At which pressure does the lattice parameter a of W (bcc) come to 3.107 Å, within 0.002 Å? I answered this with calculations using PBEsol in the unnamed code. Only 0, 4, 8, 12 and 16 GPa can be used as settings.

The first run, at 4 GPa, gives 3.141 Å. I found the value to be too high. As pressure usually shortens the lattice parameters, the next setting to try was 8 GPa, and it gave 3.129 Å. A linear estimate from the last two points gives about 15.3 GPa, so I chose the nearest available setting, 16 GPa. This yields 3.107 Å. That is close enough to the target of 3.107 Å, and no further runs were needed.